# Selecting a crystal by surface energy among films with (11-20) faces

Which of 13 films with (11-20) faces has a surface energy of 0.473 J/m², within 0.040 J/m²? The surface energy is calculated with MACE-MPA-0+D3(BJ) in MACE 0.3.16, one candidate at a time. Each candidate's mean nearest-neighbour distance, known from earlier calculations, is given in the following table.

```
candidate,crystal structure,film,mean nearest-neighbour distance (Å)
ZnSiN2(11-20),P3m1,6.1 Å,1.758
LaMg2TaO6(11-20),R-3,8.4 Å,2.015
Al3InSb3As(11-20),R3m,4.3 Å,2.646
CaCdGeP2(11-20),P6_3mc,4.0 Å,2.529
MgCdTe2(11-20),P3m1,7.0 Å,2.769
Al2SbAs(11-20),P3m1,6.3 Å,2.482
MgO(11-20),wurtzite,5.0 Å,1.936
ZnTe(11-20),wurtzite,8.7 Å,2.616
Al2TeC(11-20),R3m,5.4 Å,2.093
Rb2LiFeF6(11-20),P-3m1,9.1 Å,2.116
MgCdSe2(11-20),R3m,8.5 Å,2.555
Mg4Te3Se(11-20),P3m1,11.3 Å,2.667
GaIn2P3(11-20),P3m1,8.1 Å,2.434
```

Among films with (11-20) faces, a larger mean nearest-neighbour distance has mostly gone with a lower surface energy in earlier results. The search uses this as a guide.

ZnSiN2(11-20) is the first candidate. Its surface energy is 1.455 J/m². Since the result is too high, CaCdGeP2(11-20) is chosen for its larger mean nearest-neighbour distance (2.529 Å). It gives 0.767 J/m². Too high. Next comes MgCdTe2(11-20), whose mean nearest-neighbour distance is larger at 2.769 Å, and it gives 0.381 J/m². Drawing a straight line through the last two results points to a mean nearest-neighbour distance of about 2.712 Å. Mg4Te3Se(11-20), with 2.667 Å, is nearest among those left and gives 0.453 J/m². This matches the target of 0.473 J/m² within the tolerance, and after four runs the crystal sought has been found.